This search looks for the strain along [111] under uniaxial stress at which Ba2ZrSnO6 (Fm-3m) reaches a transverse strain of 0.221 %, within 0.040 %. I ran the calculations with rigid-ion Morse in LAMMPS 22 Jul 2025. Only the settings -1.5, -0.75, +0.75 and +1.5 % are open to me for calculations.

At -1.5 %, the first result was 0.415 %. At this point the result is too high. I know that a crystal that is stretched in one direction usually shrinks across it, so the next setting to try is -0.75 %. It gave 0.205 %. The result lies within the tolerance of the target, so no further runs are needed. Interpolating between the runs, exactly 0.221 % would be reached at about -0.807 %.